The volume per atom of ZnSnO3 (R3c) should come to 11.853 Å³, within 0.008 Å³. The strain along [1-100] under uniaxial stress that achieves this is sought with PET-OMat-S in UPET 0.3.1. The available settings are 0, +1.2, +2.4 and +3.6 %, and nothing in between can be run.

Starting at 0 % yields 11.751 Å³.

Current value: too low. It is known that stretching a crystal usually gives it more volume. Accordingly, +1.2 % comes next and gives 11.800 Å³.

Drawing a straight line through the last two results puts the target at about +2.5 %. The run at +2.4 %, the nearest setting, gives 11.850 Å³.

Here the search ends, since the result is within the tolerance.

For reference, the runs in the order they were carried out:

| strain (%) | volume per atom (Å³) |
|---|---|
| 0 | 11.751 |
| 1.2 | 11.800 |
| 2.4 | 11.850 |